### Dependence of the lattice parameter c of HfSnSe2S2 (P3m1) on pressure

The pressure at which the lattice parameter c of HfSnSe2S2 (P3m1) reaches 11.54 Å, within 0.03 Å, is sought by calculations with MACE-MPA-0+D3(BJ) in MACE. Calculations can be carried out at 0, 1, 2 and 4 GPa and at no other settings.

A first run is made at 0 GPa and gives 11.94 Å. Because pressure usually shortens the lattice parameters, and the value so far is too high, the search was moved to 1 GPa. A value of 11.68 Å was found. A straight-line estimate through the last two points gives about 1.5 GPa. The nearest available setting is 2 GPa, and it yields 11.54 Å. With 11.54 Å at 2 GPa, the target is reached.

All runs are reported below in the sequence in which they were performed.

| pressure (GPa) | c (Å) |
|---|---|
| 0 | 11.94 |
| 1 | 11.68 |
| 2 | 11.54 |